A wanted estimated Vickers hardness among crystals that contain indium

Here 15 crystals that contain indium are searched for an estimated Vickers hardness of 10.3 GPa, within 0.3 GPa. PBE runs in the unnamed plane-wave code take them one after another.

Known from earlier calculations, the volume per atom values of the candidates are as follows.

| candidate | volume per atom (Å³) |
|---|---|
| Ga3In2As5 (C2) | 25.9 |
| In3AsN2 (I-4m2) | 19.9 |
| AlIn2N3 (Cmc2_1) | 14.0 |
| GaIn2P3 (Cm) | 24.5 |
| In6AsP5 (C222) | 26.9 |
| Al2In2AsP3 (Cmm2) | 24.1 |
| Ga5InP6 (Cm) | 21.8 |
| Ga3In2N5 (C2) | 13.3 |
| Al2GaIn3As3P3 (P31m) | 24.9 |
| Al3In3SbAs3P2 (P31m) | 26.3 |
| Ga3InSb4 (Amm2) | 31.6 |
| In4SbAsP2 (Amm2) | 29.6 |
| GaIn2N3 (Cm) | 14.5 |
| Al5InAs5P (Cm) | 23.9 |
| AlGaIn2Sb4 (Cm) | 33.1 |

Among crystals that contain indium, those with a larger volume per atom mostly have a lower estimated Vickers hardness, according to earlier results. The choice follows that. A first run on Ga3In2N5 returns an estimated Vickers hardness of 11.8 GPa. Too high. A crystal with a larger volume per atom comes next: GaIn2N3, at 14.5 Å³. It gives 9.8 GPa. Joining the last two results by a straight line points to a volume per atom of roughly 14.2 Å³. AlIn2N3 lies nearest with 14.0 Å³ and yields 10.2 GPa. With this result, the crystal sought is identified.